# Finding the number of layers that gives BN (Fmm2) the wanted minimum direct gap

Using LDA in ABINIT, I search for the number of layers at which the minimum direct gap of BN (Fmm2) equals 3.88 eV, within 0.03 eV. All structures come from an earlier relaxation with rev-vdW-DF2. I can only run the calculation at the following settings: 1, 2, 3 and 5 layers.

At 1 layer the calculation gives 4.57 eV. My first run used a setting at the end of the range, and its value came out too high. Only settings on one side remain, so I try 3 layers next, which gives 4.06 eV. The last step went the right way but not far enough, so I go further, to 5 layers. It gives 3.90 eV. The result is close enough to the target, so I end the search after three runs.